## Searching crystals that contain oxygen for a crystal with the band gap I need

Here 12 crystals that contain oxygen are screened for a band gap of 4.206 eV, with a tolerance of 0.200 eV, by calculating one candidate after the other with r2SCAN+D3(BJ) in VASP 6.6.1. The geometries used here come from an earlier relaxation with r2SCAN. The table below gives the mean atomic mass of each candidate, which is already available.

```json
[
  {"candidate": "SnSiO4 (P2)", "mean atomic mass (u)": 35.1},
  {"candidate": "SnO2 (I4_1/amd)", "mean atomic mass (u)": 50.2},
  {"candidate": "CdPbO3 (R-3c)", "mean atomic mass (u)": 73.5},
  {"candidate": "KClO3 (P2_1/m)", "mean atomic mass (u)": 24.5},
  {"candidate": "SrSnO3 (Imma)", "mean atomic mass (u)": 50.9},
  {"candidate": "Zn3CdO4 (Pmm2)", "mean atomic mass (u)": 46.6},
  {"candidate": "GeO2 (P4_12_12)", "mean atomic mass (u)": 34.9},
  {"candidate": "SiGe2Sn3O12 (P2)", "mean atomic mass (u)": 40.1},
  {"candidate": "Na2La2Si3O10 (I4/mmm)", "mean atomic mass (u)": 33.4},
  {"candidate": "BaSrO2 (P-6m2)", "mean atomic mass (u)": 64.2},
  {"candidate": "HgGeO3 (R32)", "mean atomic mass (u)": 64.2},
  {"candidate": "Si3SnO8 (C2/m)", "mean atomic mass (u)": 27.6}
]
```

In earlier results for crystals that contain oxygen, those with a higher mean atomic mass have mostly had a smaller band gap, and this guides the choice here. The first candidate is KClO3, and its band gap comes out at 6.000 eV. That is too high, so the next candidate should have a mean atomic mass that is higher: SiGe2Sn3O12, with 40.1 u. It gives 2.938 eV. A straight line through the last two results puts the target at a mean atomic mass of about 33.6 u. Of the remaining candidates, Na2La2Si3O10 comes closest at 33.4 u, and it gives 3.378 eV. That is too low, so the next candidate should have a mean atomic mass that is lower: Si3SnO8, with 27.6 u. It gives 4.382 eV. This is the one we were after, which ends the search after four runs.